At which biaxial strain in the (0001) plane does the basal-plane Drude plasma energy of Ti (hcp) reach 3.731 eV, within 0.009 eV? Calculations with r2SCAN in the unnamed code are used to find out. No setting other than -2.4, -1.6, -0.8 and 0 % is available for a run.

At -0.8 %, the starting point, the result is 3.775 eV. Since the value is too high and one run cannot indicate the direction, -2.4 % is tried next and gives 3.654 eV. The last two runs, joined by a straight line, meet the target near -1.38 %. Of the available settings, -1.6 % is closest. It gives 3.726 eV. This is within the tolerance, and the search ends.